### Finding the biaxial strain in the (001) plane that gives CuAg2Sn (Pm) a set density

At which biaxial strain in the (001) plane does CuAg2Sn (Pm) reach a density of 9.66 g/cm³, within 0.01 g/cm³? PBEsol calculations in the unnamed code answer this. Runs are possible only at -1.2, 0, +1.2 and +2.4 %.

The run at 0 % comes out at 9.83 g/cm³.

The value is too high. Since stretching a crystal usually lowers its density, the next setting is +2.4 %, which gives 9.66 g/cm³.

This lies within the tolerance. Done after two runs.